This experiment determines, with PET-OMat-S in UPET 0.3.1, the biaxial strain in the (001) plane at which Fe2CoNi (P4/mmm) has a mean nearest-neighbour distance within 0.0020 Å of 2.4434 Å. No setting other than -0.5, 0, +0.5 and +1 % can be used in the runs.

Run 1, at 0 %, gives 2.4185 Å.
At this stage the result is too low, and stretching a crystal usually moves its atoms apart. Setting +1 % is therefore run next. It gives 2.4421 Å.
The value is within the tolerance, which ends the search after two runs.